**Finding the share of Mg replaced by Be that gives MgTe (wurtzite) the wanted gap between filled and empty levels**

Goal: a gap between filled and empty levels of 3.306 eV for MgTe (wurtzite), within 0.001 eV, by tuning the share of Mg replaced by Be. Calculations: HSE06 in VASP 6.6.1. Runs are possible at 0, 4.17, 6.25 and 12.5 % and at no other setting.

The first run, at 6.25 %, gives 3.300 eV. That is too low, and one run does not tell me which way to go, so I made a second run at 12.5 %. It gives 3.146 eV. Wrong direction. Next is 4.17 %, on the other side, which gives 3.304 eV. Right direction, not far enough. Next is 0 %, further on, which gives 3.306 eV. This is within tolerance, so the search ends after four runs.